## Which of the films that contain aluminium has the wanted ionisation energy

The task is to find, among 13 films that contain aluminium, one whose ionisation energy is 5.78 eV to within 0.10 eV. Each candidate is calculated separately with PBE0@PBE in GPAW. The geometry of each crystal was taken from a previous relaxation with PBE.

The table below lists the band gap of every candidate, taken from earlier calculations.

```
candidate,crystal structure,film,band gap (eV)
Al3Ga2As5(100),–,"8 Å, As at the surface",2.44
Al2O3(0001),R-3c,4.4 Å,5.78
GaAlSb2(11-20),P3m1,6.6 Å,1.61
AlGa2As3(010),Imm2,12.2 Å,2.28
GaAlAs2(100),C2,8.1 Å,2.40
YAl2InN4(11-20),P3m1,6.8 Å,3.16
AlGaO3(11-20),R-3,4.9 Å,4.42
AlGa2As2P(11-20),P3m1,4.0 Å,3.23
TaAlO4(110),C2/m,10.9 Å,6.39
Al2CS(11-20),R3m,3.5 Å,3.37
AlGaB2N4(11-20),P3m1,5.8 Å,3.98
YAlO3(11-20),R-3c,10.6 Å,6.38
AlGaInAs3(010),Imm2,4.2 Å,2.73
```

For films that contain aluminium, earlier results show that band gap and ionisation energy mostly rise together: a larger band gap usually means a higher ionisation energy. The choice follows from this.

Our first choice is AlGa2As2P(11-20), and its ionisation energy is 6.26 eV.

The result is above the target. We therefore turn to a crystal with a smaller band gap, namely Al3Ga2As5(100) (2.44 eV), and obtain 5.96 eV.

A straight line through the last two results puts the target at a band gap of about 1.97 eV. Among the remaining candidates, AlGa2As3(010) comes nearest, with 2.28 eV, and gives 5.83 eV.

Since this result lies within the tolerance, this crystal is the one sought.